# Finding a crystal with a chosen mean nearest-neighbour distance among crystals of space group R-3m

Which crystal should we pick? The candidates are 8 crystals of space group R-3m. The goal is a mean nearest-neighbour distance of 2.6406 Å, within 0.0400 Å. We compute the mean nearest-neighbour distance of each candidate separately, with PBEsol in VASP. The table below lists the mean atomic mass of each candidate. These values are already known.

```
candidate   mean atomic mass (u)
Li3Al2                        15
Y2PN                          56
ScIn3Cd2O8                    53
BaZn                         101
CdSnTe2                      122
HfNbSi2                       82
Ba3P2O8                       46
LaMg2Pd9                      95
```

We can use a trend seen in crystals of space group R-3m. Those with a higher mean atomic mass mostly have a larger mean nearest-neighbour distance.

We begin with Ba3P2O8. Its calculated mean nearest-neighbour distance is 1.8122 Å. To bring the value up, the next candidate has a higher mean atomic mass: CdSnTe2 (122 u). The result is 3.0464 Å. A linear estimate from the last two results points to a mean atomic mass near 97 u. The closest remaining candidate is LaMg2Pd9, with 95 u. Its result is 2.7170 Å. Fit a straight line to the last two points. The target falls at a mean atomic mass of roughly 89 u. We pick HfNbSi2 (82 u), the nearest one left. We get 2.5785 Å. So far, nothing fits. Our rule, applied to the results, narrows the mean atomic mass to the range from 82 u to 95 u. We have no untried crystal in that range. The best we found was HfNbSi2, at 2.5785 Å.